This section looks for the pressure that gives K2AgSbCl6 (Fm-3m) a volume per atom of 27.861 Å³, allowing a tolerance of 0.100 Å³. The calculations were carried out with PBEsol in GPAW. The calculations were limited to the settings 0, 1, 2 and 4 GPa. Any answer therefore refers to one of these values rather than to a point in between.

A first run was made at 4 GPa, and the result is 25.977 Å³. It is known that pressure lowers the volume per atom. As the result up to this point was too low, this pointed towards 2 GPa, which gave 27.134 Å³. A straight line through the last two runs reaches the target at about 0.7 GPa. The nearest available setting is 1 GPa, which gives 27.830 Å³. As this falls within the tolerance, no further runs were needed.